Goal: find the biaxial strain in the (110) plane that gives AuPt (P4/mmm) a density of 20.35 g/cm³, to within 0.01 g/cm³. Each run is a PBEsol calculation in VASP. The search is limited to -1, -0.5, 0, +0.5 and +1 %. Runs at other settings are not possible.

First run: 0 %, giving 20.42 g/cm³.

So far the result is too high. We know that stretching a crystal usually lowers its density. This points to +0.5 %, which gives 20.38 g/cm³.

The linear estimate is about +0.87 %. We use +1 %, the nearest setting, and obtain 20.34 g/cm³.

This is within the tolerance, so the search ends.